Matching a target effective hole mass within crystals of space group P3m1

Sought is a crystal among 13 crystals of space group P3m1 whose effective hole mass lies within 0.020 mₑ of 0.193 mₑ. Calculations use PBEsol in SIESTA, one candidate after another. Known band gaps of the candidates, from earlier calculations, are listed below.

```
candidate   band gap (eV)
Mg3HgTe2S2           0.62
AgAuI2               0.41
Al2BAsP2             0.91
Si3CO8               5.10
CdPbTeSe             0.65
MgZnTe2              1.72
Mg3CdTeS3            0.97
Al5In3N8             0.53
CaZnCd2O4            0.62
Al7GaN8              3.62
ZnCdHg2S4            0.58
Cd6SeS5              0.83
MgZn5S6              2.35
```

For crystals of space group P3m1, earlier results suggest that a larger band gap mostly comes with a larger effective hole mass. The candidates are picked with this in mind.

Candidate one, CaZnCd2O4, has an effective hole mass of 0.569 mₑ. That is too high, so a crystal with a smaller band gap comes next: Al5In3N8, with a band gap of 0.53 eV. It gives 0.621 mₑ. Contrary to expectation, the value for Al5In3N8 lies further from the target. Clearly more than band gap matters, so the search goes on. Since the value is too high, the search moves to a smaller band gap. The choice is AgAuI2 (0.41 eV), which gives 0.188 mₑ. AgAuI2 meets the target with 0.188 mₑ, after three runs.